We looked for the strain along [010] under uniaxial stress that brings the volume per atom of TaW12Mo (P-1) to 15.90 Å³ (tolerance 0.01 Å³), calculating with PBEsol in the unnamed code. The settings open to us are limited to 0, +1, +2 and +3 %.

A first calculation at 0 % yields 15.77 Å³.

The value so far is too low. Since stretching a crystal usually gives it more volume, the next run uses +2 %, which gives 15.90 Å³.

That falls within the tolerance, which ends the search after two runs.